The target is a formation energy of -0.7851 eV/atom, within 0.0300 eV/atom, among 12 crystals that contain zinc. The formation energy is obtained for one candidate at a time from PBEsol calculations in VASP. The known mean atomic masses of the candidates are listed in the table below.

| candidate | structure | mean atomic mass (u) |
|---|---|---|
| CaZn2O3 | P3m1 | 36.47 |
| Zn3Pb | Cu3Au type | 100.83 |
| Cu2ZnSnS4 | Aem2 | 54.93 |
| ZnSnTe2 | P-3m1 | 109.82 |
| LiYZn4Ge4 | P4mm | 64.79 |
| Ti2ZnNi | P4/mmm | 54.95 |
| ZnAl4Ni | I422 | 38.67 |
| ZnGaCuSe3 | Cm | 72.59 |
| ZnSiAs2 | P3m1 | 60.83 |
| Zr4Ti4ZnAg3 | I4mm | 78.78 |
| Zn2NCl | P-4m2 | 45.05 |
| La2Zn6SiPb3 | P-6m2 | 109.98 |

The choice is guided by earlier results for crystals that contain zinc, in which those with a higher mean atomic mass mostly also have a higher formation energy. The search begins with LiYZn4Ge4, which gives -0.2293 eV/atom. As the value exceeds the target, the next candidate is chosen with a lower mean atomic mass. This is ZnAl4Ni (38.67 u), which yields -0.2317 eV/atom. With the value too high, CaZn2O3 is chosen next for its lower mean atomic mass of 36.47 u. Its result is -1.8836 eV/atom. The search ends here without a match. Taken together with the guiding rule, the results so far place the mean atomic mass of the wanted crystal between 36.47 u and 38.67 u, yet none of the untried candidates falls in this interval. The closest result, obtained after three runs, was that of ZnAl4Ni, at -0.2317 eV/atom.